## Identification of a crystal with a specified ionisation energy among films with (110) faces

Calculations with PBE in CP2K were run one candidate at a time to find which of 12 films with (110) faces gives an ionisation energy of 4.35 eV within 0.20 eV. Structural relaxation had been done separately, with LDA.

The band gap of each candidate was already known from earlier calculations and is listed below.

| candidate | crystal structure | film | band gap (eV) |
|---|---|---|---|
| In2SbP(110) | – | 9 Å, P at the surface | 0.58 |
| YScAl2N4(110) | – | 8 Å, Y at the surface | 0.30 |
| ZrSiO4(110) | I4_1/amd | 4.6 Å | 4.04 |
| ZnSe(110) | zinc blende | 11.8 Å | 1.88 |
| ZrO2(110) | I4_1/amd | 5.6 Å | 4.09 |
| AgGaS2(110) | I-42d | 7.9 Å | 1.80 |
| MgCd3O4(110) | – | 14 Å, Mg at the surface | 0.47 |
| CdO(110) | – | 14 Å, Cd at the surface | 0.33 |
| BaS(110) | rock salt | 17.8 Å | 1.79 |
| ScAl2GaN4(110) | – | 8 Å, Ga at the surface | 1.23 |
| LuScAl2N4(110) | – | 8 Å, Lu at the surface | 0.66 |
| TiO2(110) | P4_2/mnm | 6.4 Å | 2.47 |

The candidates were ordered using a trend found in earlier results for films with (110) faces: those with a larger band gap mostly had a higher ionisation energy.

Run one was done for LuScAl2N4(110) and gave 2.19 eV. Since the value fell short of the target, TiO2(110) was chosen for its larger band gap of 2.47 eV. The result was 7.46 eV. A straight line through the last two results put the target at a band gap of about 1.40 eV. Of the remaining candidates, ScAl2GaN4(110) came nearest (1.23 eV) and gave 4.82 eV. The search ended without a match. Based on the results so far and the rule that guided the search, the wanted crystal was expected to have a band gap between 0.66 eV and 1.23 eV, but none of the untried candidates fell in that range. The closest result was that of ScAl2GaN4(110), at 4.82 eV.